The aim of this search is to identify, among 15 crystals that contain ruthenium, one whose density of states near the Fermi level equals 1.051 states/eV per atom to within 0.030 states/eV per atom. Each candidate was calculated individually with the unnamed code at the PBEsol level.

The table below lists the candidates together with their mean atomic mass, which is known in advance.

| candidate | structure | mean atomic mass (u) |
|---|---|---|
| Al3Ni2Ru | P4/mmm | 49.9 |
| Co3RuSi4 | R3 | 48.8 |
| Co2RuSi6 | P-3m1 | 43.0 |
| Al3NiRu2 | P4/mmm | 57.0 |
| Ni3RuSi4 | R3 | 48.7 |
| RuMoSi4 | P4/mmm | 51.6 |
| RhRu5 | R32 | 101.4 |
| TaRuN | P4/nmm | 98.7 |
| Al3RhRu2 | Cmmm | 64.3 |
| VFeRu2 | Heusler | 77.2 |
| AlRu | CsCl type | 64.0 |
| NbRuMo2 | P4/mmm | 96.5 |
| TiGaRu2 | P4/mmm | 79.9 |
| RuMoSiC | P3m1 | 59.3 |
| RuW3N4 | P3m1 | 88.6 |

Earlier results for crystals that contain ruthenium show that those with a higher mean atomic mass mostly have a higher density of states near the Fermi level, and this trend was used to guide the choice of candidates.

The calculation for RuMoSiC, the first candidate, gives 0.976 states/eV per atom.

As the result falls short of the target, we turned to Al3RhRu2, whose mean atomic mass is higher (64.3 u). The calculated value is 0.664 states/eV per atom.

Contrary to the expected trend, Al3RhRu2 moves the result away from the target, so the mean atomic mass cannot be the sole guide. Since the result is too low, a candidate with a higher mean atomic mass was selected, namely NbRuMo2 (96.5 u), which gives 1.032 states/eV per atom.

Its value matches the target of 1.051 states/eV per atom within the tolerance, so this is the crystal being looked for.